For Be (hcp) I look for the uniaxial strain along z that brings the volume per atom to 7.71 Å³ within 0.02 Å³. The runs are PBE calculations done in the unnamed code. Only the settings -3, -2.5, -2, -1.5, -1, -0.5, 0, +0.5, +1.5, +2, +2.5 and +3 % are open to calculation.

A first calculation at +0.5 % yields 7.95 Å³.
I next try −2.5 %, because the current value is too high and stretching a crystal usually gives it more volume. The run gives 7.71 Å³.
This meets the target of 7.71 Å³ within the tolerance, so no further run is needed.